The strain along [001] under uniaxial stress required for a target mean nearest-neighbour distance in Sn (diamond)

We sought the strain along [001] under uniaxial stress at which the mean nearest-neighbour distance of Sn (diamond) reaches 2.827 Å within 0.001 Å, using PBEsol calculations in GPAW. Calculations are available only at the following settings: -1.6, -0.8, 0, +0.8 and +1.6 %.

The first run, at 0 %, gives 2.824 Å. Because stretching a crystal usually moves its atoms apart, a value that is too low indicates on which side the target lies. The next run was therefore made at +1.6 % and yielded 2.830 Å. From a linear estimate based on the last two runs, the target should be reached near +0.80 %. The run at +0.8 %, the nearest available setting, gives 2.827 Å. This agrees with the target of 2.827 Å within the tolerance, and the search ends after three runs.